For Al4Ni2W3 (C222), the question is which pressure gives a volume per atom of 13.83 Å³, within 0.03 Å³. Calculations with PET-OMat-S, run in UPET, are used to answer it. The data set covers the settings 0, 2.5, 5 and 7.5 GPa and no others.

Run one is made at 5 GPa. It gives 14.01 Å³.

Because pressure lowers the volume per atom, a result that is too high tells us which side to search on. The next run uses 7.5 GPa and gives 13.84 Å³. This meets the target within the tolerance, and the search stops after two runs.